The task is to find the strain along [0001] under uniaxial stress at which the density of ScFeBi2O6 (R3) reaches 7.66 g/cm³, to within 0.01 g/cm³. Calculations with PET-OMat-S in UPET are used to answer it. The settings that can be calculated are -1.5, -0.75, 0, +0.75 and +1.5 %. Values in between cannot be run.

A first calculation at 0 % yields 7.58 g/cm³.
It is known that stretching a crystal usually lowers its density. As the present value is too low, the next run uses −1.5 %, which returns 7.66 g/cm³.
This meets the target of 7.66 g/cm³ within tolerance. The search is complete after two runs.